Finding the pressure that gives Be2C (Fm-3m) a chosen volume per atom

Using PBE in the unnamed code, we search for the pressure at which the volume per atom of Be2C (Fm-3m) comes to 6.14 Å³, allowing a deviation of 0.03 Å³. The setting must come from the list -2, -1, 0, 0.9, 2.1, 4.5, 9, 15 and 22.5 GPa, as these are the only values at which a run is possible.

A first calculation at 0 GPa returns 6.76 Å³. The value so far is too high. Since pressure lowers the volume per atom, the next run moves to 4.5 GPa, which gives 6.61 Å³. A straight line through the two latest runs meets the target near 18.60 GPa. The closest setting on offer is 15 GPa. It returns 6.32 Å³. A straight line through the last two runs reaches the target at about 21.52 GPa. The nearest available setting is 22.5 GPa, and it gives 6.15 Å³. The result is close enough to the target of 6.14 Å³, so no further run is needed.